# Reaching a target change in volume per atom for AlNiCu (Imma) by adjusting the pressure

In this example we search for a value of the pressure. At that value, the change in volume per atom of AlNiCu (Imma) should be -1.8 %, give or take 0.1 %. We use PBEsol in VASP 6.6.1 for every run. Only the following settings can be chosen for a run: 1.5, 3, 4.5 and 6 GPa.

Our starting point is 1.5 GPa. There the calculation gives -0.9 %. The first run sat at one end of the range of settings, and its result came out too high. That leaves settings on one side only. The next run, at 4.5 GPa, gives -2.6 %. From the last two runs, a linear estimate gives about 3.1 GPa. The nearest available setting is 3 GPa. It yields -1.8 %. The result is close enough to the target of -1.8 %. We can stop the search now.

For reference, the following table collects all the runs in the order we made them.

```
pressure (GPa)  change in volume (%)
1.5                             -0.9
4.5                             -2.6
3                               -1.8
```